### Dependence of the density of LaPt2Si (R-3m) on the strain along [11-20] under uniaxial stress

At which strain along [11-20] under uniaxial stress does the density of LaPt2Si (R-3m) come to 11.43 g/cm³, within 0.01 g/cm³? I answered this with calculations using PET-MAD-S 1.6 in UPET 0.3.1. Only -1, 0, +1 and +2 % can be used as settings.

A first run at 0 % results in 11.52 g/cm³. The value so far is too high. Since stretching a crystal usually lowers its density, I moved to +1 %, which gave 11.48 g/cm³. A linear estimate from the last two points gives about +2.3 %, so I chose the nearest available setting, +2 %. This yields 11.44 g/cm³. This falls within the tolerance, which ends the search after three runs.